## Finding the biaxial strain in the plane normal to [001] that gives W2C (P-3m1) a target shortest interatomic distance

We run the unnamed code with PBE+D3(BJ) at several values of the biaxial strain in the plane normal to [001] until the shortest interatomic distance of W2C (P-3m1) lies within 0.001 Å of 2.139 Å. The setup permits runs at -3.7, -0.9, -0.8, 0, +0.64, +1.25 and +3.42 %. No intermediate or further settings enter the calculation.

The first run, at 0 %, gives 2.117 Å. The current value is too low. Since stretching a crystal usually moves its atoms apart, the search moves to +0.64 %, which gives 2.120 Å. A linear estimate from the last two runs places the target near +4.69 %. We run at +3.42 %, the closest setting available, and obtain 2.139 Å. This lies within the tolerance, and the search ends after three runs.